**Searching crystals of three elements for a given band gap**

Among 13 crystals of three elements I want to find one with a band gap of 0.828 eV, within 0.100 eV. The band gap is computed with PBE in Quantum ESPRESSO for one candidate after another. The following table gives the mean atomic mass of the candidates, which is known beforehand.

| candidate | mean atomic mass (u) |
|---|---|
| Si3Ge5Pb2 (R3m) | 86.2 |
| GeSnO4 (C2) | 42.6 |
| MnPC (Pmm2) | 32.6 |
| ZnHF (half-Heusler) | 28.5 |
| AlNO4 (P6_3mc) | 17.5 |
| CrHg2O4 (I4/mmm) | 73.9 |
| Ta2NbN3 (P-62c) | 82.8 |
| Mg3SeS2 (P3m1) | 36.0 |
| LaPt2B (P6_222) | 135.0 |
| GeSnN2 (Ima2) | 54.8 |
| ZrTiGe2 (P-6m2) | 71.1 |
| LaIn2N3 (P-3m1) | 68.4 |
| CaZrO3 (cubic perovskite) | 35.9 |

For crystals of three elements, I know from earlier results that the band gap mostly falls as the mean atomic mass rises. Where I need a smaller band gap, I pick a candidate whose mean atomic mass is higher. For CaZrO3, the first candidate, I find 3.324 eV. Too high, then. I move to Si3Ge5Pb2, whose mean atomic mass is higher at 86.2 u, and get 0.000 eV. From a linear estimate based on the last two results, the target should lie near a mean atomic mass of 73.7 u. The closest remaining candidate is CrHg2O4 (73.9 u). It gives 0.000 eV. Too low, then. I move to LaIn2N3, whose mean atomic mass is lower at 68.4 u, and get 0.228 eV. The value falls short, so I look for a lower mean atomic mass and pick GeSnN2, at 54.8 u. Its result is 0.796 eV. That meets the target 0.828 eV within the tolerance, so the search ends with this crystal.